## Locating a desired shear modulus among crystals that contain aluminium

Using PET-OMat-S in UPET 0.3.1, the shear modulus was computed candidate by candidate to find, among 12 crystals that contain aluminium, one at 27.0 GPa within 2.0 GPa. The following table lists the candidates together with their volume per atom, taken from earlier calculations.

| candidate | structure | volume per atom (Å³) |
|---|---|---|
| Al5AgWMo | P4/mmm | 15.609 |
| Hf6AlSn | Pm-3 | 21.232 |
| AlIn3Ni2 | Cmmm | 18.927 |
| Al4CuPt3 | R3 | 14.590 |
| AlGaSbP | Pmm2 | 25.212 |
| AlGa6As4N3 | R3m | 18.250 |
| AlGaBiP | P1 | 26.697 |
| Al8Ag3Au4Pt | P1 | 17.310 |
| Nb4Zn2Al6AgSi3 | Pmm2 | 15.761 |
| Zr3Al2W3C4 | P-3m1 | 13.958 |
| TiAl2CoPt2 | Amm2 | 14.240 |
| Ti4Al7Pt | Pmmm | 15.773 |

Candidates were chosen according to earlier findings for crystals that contain aluminium, in which a larger volume per atom mostly accompanied a lower shear modulus.

The first candidate was Ti4Al7Pt, with a calculated shear modulus of 66.1 GPa. The value lay above the target, and the search moved to a larger volume per atom. The candidate Hf6AlSn, with a volume per atom of 21.232 Å³, gave 46.3 GPa. A linear estimate from the last two results indicated a volume per atom of about 26.553 Å³. The nearest remaining candidate, AlGaBiP (26.697 Å³), yielded 27.2 GPa. The search among crystals ended here, as this candidate matched the target within the tolerance.